# Search for the pressure at which La2SO2 (P-3m1) reaches a target elastic constant C13

It is to be determined at which pressure the elastic constant C13 of La2SO2 (P-3m1) reaches 105 GPa, within 3 GPa. This is answered by calculations with PBEsol in VASP 6.6.1. Only the settings 0, 4, 8 and 16 GPa are available for runs.

A first calculation at 0 GPa yields 73 GPa. With the first run made at a limit of the range and its value too low, settings on only one side are left for consideration. 4 GPa is selected next. The result is 88 GPa. A straight line through the last two runs reaches the target at about 8.5 GPa. The nearest available setting, 8 GPa, is used next and gives 104 GPa. The target is thereby met within the tolerance, so no further runs are made.

The runs described in this section are collected below in the sequence in which they were made.

| pressure (GPa) | C13 (GPa) |
|---|---|
| 0 | 73 |
| 4 | 88 |
| 8 | 104 |